# Matching a desired maximum zone-centre phonon frequency without LO shift across crystals that contain sulfur

We sought which of 17 crystals that contain sulfur has a maximum zone-centre phonon frequency without LO shift of 350.2 cm⁻¹, within 7.0 cm⁻¹, calculating the maximum zone-centre phonon frequency without LO shift one candidate at a time with PBE+D3(BJ) in the unnamed code. For each candidate, the table below gives the volume per atom obtained in earlier calculations.

| candidate | structure | volume per atom (Å³) |
|---|---|---|
| ReSeS | R3m | 17.8 |
| Bi4Te3S3 | P2/m | 29.6 |
| BiSbS2I2 | Pmn2_1 | 29.4 |
| ZrHfS4 | P2/m | 21.7 |
| Bi4S3O3 | C2 | 20.7 |
| NbSeS | P-6m2 | 20.0 |
| PtS2 | CdI2 type | 17.3 |
| GaInS2 | P6_3mc | 23.9 |
| GaInSeS | P3m1 | 25.2 |
| In4Te3S3 | P2/m | 26.3 |
| MoSeS | R3m | 18.3 |
| NbSnS4 | P-3m1 | 20.4 |
| As4Te3S3 | P2/m | 23.4 |
| Re2SeS3 | P3m1 | 17.4 |
| GeSeS | P2/m | 20.9 |
| W2SeS3 | Pmm2 | 18.1 |
| SnSeS | P6_3mc | 22.9 |

Among crystals that contain sulfur, a larger volume per atom has mostly gone with a lower maximum zone-centre phonon frequency without LO shift in earlier results, and the choice of candidates is guided by this.

A first calculation for ZrHfS4 gives 326.6 cm⁻¹.

Being too low, this led us to a candidate with a smaller volume per atom, namely NbSeS (20.0 Å³), for which the calculation gives 379.9 cm⁻¹.

A linear estimate from the last two results places the target near a volume per atom of 20.9 Å³. The closest remaining candidate is GeSeS, with 20.9 Å³. It gives 345.4 cm⁻¹.

This matches the target of 350.2 cm⁻¹ within the tolerance, so this crystal is the one in question.